### Finding the share of Sb replaced by As that gives AlSb (zinc blende) the wanted maximum zone-centre vibration frequency

To find the share of Sb replaced by As that brings the maximum zone-centre vibration frequency of AlSb (zinc blende) to 350.2 cm⁻¹, within a tolerance of 2.0 cm⁻¹, a sequence of PBEsol calculations was run with VASP. Because runs can be performed only at 0, 25, 50, 75 and 100 %, the discussion that follows is confined to these settings.

At 0 %, the initial calculation yields 336.1 cm⁻¹. A value that is too low at the very end of the range leaves only the settings on one side to be tried, and the search accordingly moved to 50 %, where the result was 366.0 cm⁻¹.

A linear estimate based on the two latest runs gives roughly 24 %, and the calculation at the closest available setting, 25 %, returns 348.8 cm⁻¹. The result is therefore close enough to the target, and the search concluded after three runs.

For reference, the table below lists every run discussed so far, arranged in the sequence in which it was performed.

| share replaced (%) | max. vibration at Γ (cm⁻¹) |
|---|---|
| 0 | 336.1 |
| 50 | 366.0 |
| 25 | 348.8 |